This search goes through 9 crystals of three elements to find one with a maximum zone-centre phonon frequency without LO shift of 279.22 cm⁻¹, within 20.00 cm⁻¹. The maximum zone-centre phonon frequency without LO shift is calculated with MACE-MPA-0+D3(BJ) in MACE 0.3.16, one candidate at a time.

Before starting, here is the mean atomic mass of each candidate, which is already known.

| candidate | mean atomic mass (u) |
|---|---|
| ZnSnO2 (P4/nmm) | 54.02 |
| Bi2I3Br3 (Cm) | 129.80 |
| MgTiO3 (C2/m) | 24.03 |
| Al2TeO6 (Cmmm) | 30.84 |
| MgHg4Te5 (Imm2) | 146.47 |
| La4N2O3 (Pnnm) | 70.18 |
| ScAlO3 (R3m) | 23.99 |
| Cu3AgO2 (R-3m) | 55.08 |
| BaTiO3 (cubic perovskite) | 46.64 |

Here a trend helps: among crystals of three elements, a higher mean atomic mass mostly goes with a lower maximum zone-centre phonon frequency without LO shift, according to earlier results. This guides which candidate to try next.

The first candidate is ScAlO3, and its maximum zone-centre phonon frequency without LO shift comes out as 691.03 cm⁻¹.

The value lies above the target. A crystal with a higher mean atomic mass is therefore next: La4N2O3, whose mean atomic mass is 70.18 u. It gives 514.19 cm⁻¹.

Next, we draw a straight line through the last two results. It meets the target near a mean atomic mass of 131.55 u, so we take Bi2I3Br3, the closest remaining candidate at 129.80 u, and get 160.17 cm⁻¹.

After three runs, it is time to take stock. The rule behind the search, together with the results we have, places the wanted mean atomic mass between 70.18 u and 129.80 u. No candidate that is still untried lies in that range. Of everything computed, Bi2I3Br3 came nearest, at 160.17 cm⁻¹.